**Finding a wanted ionisation energy within films that contain tellurium**

Which of 14 films that contain tellurium has an ionisation energy of 5.04 eV, within 0.04 eV? To answer this, PBEsol calculations in VASP were run for one candidate at a time. Each candidate's band gap, as obtained in earlier calculations, is given in the following table.

\begin{tabular}{lrrr}
\hline
candidate & crystal structure & film & band gap (eV) \\
\hline
SrTe(110) & rock salt & 9.4 Å & 1.626 \\
PbTe(100) & NiAs type & 4.5 Å & 0.993 \\
TlBiTeSe(11-20) & R3m & 6.5 Å & 0.249 \\
Cd3TeSeS(010) & Cm & 8.7 Å & 1.482 \\
BeTe(110) & zinc blende & 11.9 Å & 1.573 \\
InTlTe2(101) & I4/mcm & 10.8 Å & 0.554 \\
Ge4SnTe4Se(11-20) & R3m & 6.3 Å & 0.400 \\
Ge5Te4S(010) & Cm & 4.1 Å & 0.526 \\
InCuTe2(110) & I-42d & 8.7 Å & 0.785 \\
Cd2SnTeSe2(11-20) & P-3m1 & 4.2 Å & 1.306 \\
Cd5HgTe3Se3(010) & Cm & 6.7 Å & 1.212 \\
CdPb4Te4S(11-20) & R3m & 4.4 Å & 1.229 \\
Mg3ZnCd2Te6(010) & Cm & 13.6 Å & 1.766 \\
Zn4TeS3(11-20) & P3m1 & 9.8 Å & 1.684 \\
\hline
\end{tabular}

The choice of candidates followed a trend seen in earlier results for films that contain tellurium: where the band gap was larger, the ionisation energy was mostly higher as well.

1. The search began with TlBiTeSe(11-20), which gave 4.41 eV.
2. Below target, so the search moved to a larger band gap: Cd5HgTe3Se3(010) (1.212 eV) gave 5.32 eV.
3. From the last two points, a straight line gave about 0.916 eV for the band gap at the target. PbTe(100), with 0.993 eV, was nearest among those left and gave 4.81 eV.

The search, aimed at 5.04 eV, stopped with no candidate left to try in the indicated range. The data collected and the rule guiding the search put the band gap of the wanted crystal between 0.993 eV and 1.212 eV. The closest value obtained was 4.81 eV, for PbTe(100).